Sought: the strain along [0001] under uniaxial stress that gives TiSiC2 (R3m) a density of 3.483 g/cm³ ± 0.004 g/cm³. Method: PBE. Program: VASP 6.6.1. Calculations are available only at -2, -1, 0, +1 and +2 %.

Starting at -2 %, the value obtained is 3.543 g/cm³. The result is too high. The next setting, -1 %, was taken on the side indicated by the fact that stretching a crystal usually lowers its density. It gave 3.523 g/cm³. By a linear estimate from the two latest runs, the target lies at about +1.0 %. The run is made at +1 %, the nearest possible setting, and gives 3.483 g/cm³. This is within the tolerance of the target, and the search ends.